Among 13 crystals of space group Cmcm, we look for one whose transverse speed of sound comes to 1.6 km/s within 0.1 km/s, calculating the transverse speed of sound with PET-OMat-S in UPET for one candidate after another.

As a starting point, the following table lists the mean nearest-neighbour distance for each candidate, as known from earlier calculations.

| candidate | mean nearest-neighbour distance (Å) |
|---|---|
| Si3C | 1.939 |
| Fe2Ni | 2.478 |
| FeCo6Pt | 2.506 |
| NiHS2 | 1.942 |
| AlCoRu | 2.497 |
| CrHSe2 | 2.150 |
| Li2NiAs2 | 2.527 |
| K4Bi3 | 3.434 |
| K2NiAs2 | 2.769 |
| ScZnAu | 2.775 |
| NiB | 1.951 |
| Na9Ga4 | 2.974 |
| Na2NiAs2 | 2.653 |

Earlier results for crystals of space group Cmcm show that those with a larger mean nearest-neighbour distance mostly have a lower transverse speed of sound. This guides the choice among the candidates. Taking NiB as the first candidate, we obtain a transverse speed of sound of 3.8 km/s. Being too high, this points towards a larger mean nearest-neighbour distance. The candidate ScZnAu, with a mean nearest-neighbour distance of 2.775 Å, gives 1.9 km/s. Taking the last two results as lying on a straight line, one expects the target near a mean nearest-neighbour distance of 2.905 Å. We therefore calculate Na9Ga4, whose mean nearest-neighbour distance of 2.974 Å is the closest left, and obtain 1.6 km/s. That agrees with 1.6 km/s within the tolerance, so this crystal is the one we were looking for.